The task is to find, among 15 crystals of space group Pa-3, a crystal whose elastic constant C44 lies within 2 GPa of 41 GPa. Candidates are calculated one after the other with PET-OMAD-S in UPET.

The following table lists the formation energy of each candidate, taken from earlier calculations.

| candidate | formation energy (eV/atom) |
|---|---|
| InAs | −0.11 |
| RuTe2 | −0.32 |
| SiAs2 | −0.01 |
| RuS2 | −0.71 |
| CuS2 | −0.20 |
| SiP2 | −0.20 |
| AuSb2 | −0.09 |
| GaAs | −0.19 |
| PtSb2 | −0.49 |
| SiSb2 | 0.20 |
| PtAs2 | −0.52 |
| PdAs2 | −0.34 |
| PdSb2 | −0.37 |
| RhSe2 | −0.47 |
| PtP2 | −0.78 |

Since earlier results for crystals of space group Pa-3 show that those with a higher formation energy mostly have a lower elastic constant C44, the formation energy of each candidate offered a guide to where its elastic constant C44 would lie. AuSb2 is calculated first. Its elastic constant C44 is 21 GPa. The result lies below the target. The next candidate therefore has a lower formation energy: PdAs2, at −0.34 eV/atom, which gives 46 GPa. The last two results, joined by a straight line, point to a formation energy of about −0.29 eV/atom. Running RuTe2 (−0.32 eV/atom), the nearest remaining, gives 60 GPa. The rule of thumb does not hold for RuTe2, whose result moved away from the target. Other factors besides the formation energy play a part, and the search goes on. With the value too high, a candidate with a higher formation energy follows. InAs, whose formation energy is −0.11 eV/atom, gives 26 GPa. This is too low, so a crystal with a lower formation energy is next: CuS2, whose formation energy is −0.20 eV/atom. It gives 41 GPa. This is the crystal sought, since its result meets the target of 41 GPa.